The aim is to find the pressure at which LiGaSiO4 (C2/m) has a lattice parameter a of 9.7676 Å (tolerance 0.0090 Å). Calculations were run with PET-MAD-S 1.6+D3(BJ) in UPET. The available settings are limited to 0, 4, 8 and 12 GPa.

A first calculation at 8 GPa returns 9.6461 Å. The value so far is too low. Since pressure usually shortens the lattice parameters, the next run used 4 GPa, which gave 9.7043 Å. A straight line through the last two runs reaches the target at about -0.4 GPa. The nearest available setting is 0 GPa, which gives 9.7630 Å. The result falls within the tolerance, which completes the search.